This problem asks for the biaxial strain in the (0001) plane that brings the phonon-limited electron mobility at 300 K normal to the strained plane of MgZnO2 (P3m1) to 136.1 cm²/(V s), within 2.0 cm²/(V s). Each run is a PBEsol calculation in Quantum ESPRESSO. For the mobility, the bands were fitted to HSE06 in VASP, and the electron–phonon couplings come from a GGA in Quantum ESPRESSO. Runs are possible at -1.5, -0.75, 0, +0.75 and +1.5 %, and at no intermediate or other setting.

At +0.75 %, the first calculation yields 125.5 cm²/(V s).

The value is too low, and with only one run the direction is undetermined. The second run, at 0 %, gives 136.8 cm²/(V s). The target is thus met within the tolerance, and the search concludes after two runs.